**Finding the pressure that gives ScRu (CsCl type) a chosen lattice parameter a**

We want to find the pressure at which ScRu (CsCl type) has a lattice parameter a of 3.118 Å, give or take 0.002 Å. To do so, we run calculations with PBEsol in GPAW. The calculations can only be carried out at a fixed set of settings, namely 0, 2, 4, 6 and 8 GPa.

We begin at 0 GPa, which gives 3.167 Å. The value so far is too high. Since pressure usually shortens the lattice parameters, the next setting to try is 2 GPa, on the side this points to. It gives 3.154 Å. Drawing a straight line through the two most recent results points to about 7.5 GPa. We take the closest setting, 8 GPa, and get 3.119 Å. This is close enough to the target of 3.118 Å, so the search stops after three runs.